### Pressure needed for a given band gap in Ag3Bi2SbS6 (P-3m1)

At what pressure is the band gap of Ag3Bi2SbS6 (P-3m1) equal to 0.66 eV, within 0.01 eV? HSEsol calculations in VASP give the answer. All geometries come from an earlier relaxation with PBE. Runs are possible only at the following settings: 0, 1.5, 3 and 6 GPa.

The search starts at 0 GPa, with a result of 0.71 eV. Starting at the extreme setting left a value that is too high. Every remaining setting lies on one side. The next run uses 1.5 GPa and gives 0.67 eV. 1.5 GPa gives 0.67 eV. That meets the target, after two runs.